At what share of Au replaced by Pt does the volume per atom of LuZrAu4 (C2/m) come to 18.64 Å³, within 0.07 Å³? This is answered by calculations with PBE, carried out in the unnamed code. The data set contains runs for 0, 25, 50, 75 and 100 %, and for no other settings.

The first setting tried is 100 %, and the result is 18.33 Å³. The first run used a setting at one end of the available range, and its value came out too low. Only settings on one side of it remain, so the next run uses 50 %. It gives 18.95 Å³. The last two runs define a straight line that meets the target at about 75 %. The nearest setting available is 75 %, where the calculation gives 18.66 Å³. The result is within the tolerance, so the search stops here.